Which of 12 crystals that contain gallium has a minimum direct gap of 1.27 eV, within 0.07 eV? The minimum direct gap is calculated with rSCAN in VASP 6.6.1, one candidate at a time. The following table gives the mean atomic mass of each candidate, known before the search.

| candidate | structure | mean atomic mass (u) |
|---|---|---|
| GaAlSb2 | R3m | 85 |
| GaAlN2 | Pmc2_1 | 31 |
| ScGaInN3 | P3m1 | 45 |
| Al2GaIn2Sb5 | Cm | 96 |
| GaAlP2 | Pmc2_1 | 40 |
| Ga3As2P | P3m1 | 65 |
| GaInBi2O6 | P-6m2 | 70 |
| Ga5Sb4As | I-4m2 | 91 |
| Ga3AlAs4 | P-43m | 67 |
| AlGaSbAs | P3m1 | 73 |
| ScGaIn2N4 | Pm | 50 |
| Al3GaP4 | P-43m | 34 |

The search is guided by earlier results for crystals that contain gallium, in which a higher mean atomic mass mostly came with a smaller minimum direct gap.

The calculation for Al2GaIn2Sb5 comes first and yields 0.71 eV.

Below target, so the next candidate is Ga5Sb4As, with a lower mean atomic mass of 91 u. It gives 0.27 eV.

Contrary to the rule of thumb, Ga5Sb4As lies further from the target. Factors other than the mean atomic mass play a part. The search goes on. Since the value is below the target, the search moves to a lower mean atomic mass. Ga3AlAs4, at 67 u, yields 1.22 eV.

This matches 1.27 eV within the tolerance. The search ends here.